**Search over thickness of a film with (010) faces for a set density of states near the Fermi level in Ta2NbCN2 (Amm2)**

At what thickness of a film with (010) faces does the density of states near the Fermi level of Ta2NbCN2 (Amm2) reach 1.005 states/eV per atom, within 0.030 states/eV per atom? Calculations with PBEsol in SIESTA answer this. PBE was used for the preceding structure relaxation. Only 4.6, 9.2, 13.8 and 18.5 Å can be used as settings.

The first run, at 9.2 Å, gives 0.502 states/eV per atom.

The result is too low. With only one point, the direction is unknown. A second run at 4.6 Å gives 0.987 states/eV per atom.

This lies close enough to the target of 1.005 states/eV per atom. The search stops after two runs.